## A worked example: biaxial strain in the (0001) plane and the minimum direct gap of YOF (R-3m)

For YOF (R-3m), we look for the biaxial strain in the (0001) plane that gives a minimum direct gap of 5.045 eV (within 0.010 eV). Calculations with PBEsol in SIESTA 5.4.2 will tell us. Keep in mind that we cannot pick any setting we like. Runs exist for -2.4, -1.2, 0, +1.2 and +2.4 % and nothing else.

First try: +2.4 %. This gives 4.836 eV. We started at the extreme setting. The value was too low. So we can only move in one direction, and 0 % comes next. It gives 4.961 eV. Draw a straight line through the last two runs. It reaches the target at about −1.6 %. The nearest available setting is −1.2 %. It gives 5.041 eV. That meets the tolerance. No further runs are needed.